Search for the pressure that gives Zr2Ge2TeO (P4mm) the wanted lattice parameter c

Using CP2K with PBE, a series of runs for Zr2Ge2TeO (P4mm) was made to locate the pressure that gives a lattice parameter c of 8.89 Å to within 0.01 Å. Runs are restricted to 0, 2.5, 5, 7.5 and 10 GPa.

A value of 9.08 Å is obtained in the first run, at 0 GPa. The value obtained so far is too high. Since pressure usually shortens the lattice parameters, the next run uses 5 GPa, which gives 8.91 Å. Moving in the same direction but further, to 7.5 GPa, yields 8.85 Å. Although 8.89 Å falls between the results for the neighbouring settings 5 GPa and 7.5 GPa, neither comes within the tolerance. Of the two, 5 GPa is closer, giving 8.91 Å. Interpolating linearly between them places the target at about 5.8 GPa.